**Locating a wanted mean nearest-neighbour distance among crystals of space group Pmma**

Calculations with WC in SIESTA are used to search 8 crystals of space group Pmma for one whose mean nearest-neighbour distance comes to 2.8882 Å, allowing a deviation of 0.0200 Å, with one candidate calculated at a time.

The mean atomic mass of each candidate is already known and is listed in the table below.

```
candidate  mean atomic mass (u)
Sr2SO                        56
HgTe2I                      146
SbTe2I                      126
Ca2SO                        32
Si3C                         24
Si3Ge                        39
SnPb                        163
Ba2SO                        81
```

The choice of candidates is guided by earlier results for crystals of space group Pmma, in which the mean nearest-neighbour distance is mostly larger where the mean atomic mass is higher.

The search opens with Sr2SO, for which the mean nearest-neighbour distance comes to 2.6996 Å. Because the value is below the target, Ba2SO is tried next, since its mean atomic mass of 81 u is higher. It returns 2.8510 Å. The result lies below the target, so the next candidate should have a higher mean atomic mass. This is HgTe2I, whose mean atomic mass is 146 u, and it yields 2.8895 Å. The search therefore ends with this crystal, which matches the target of 2.8882 Å after three runs.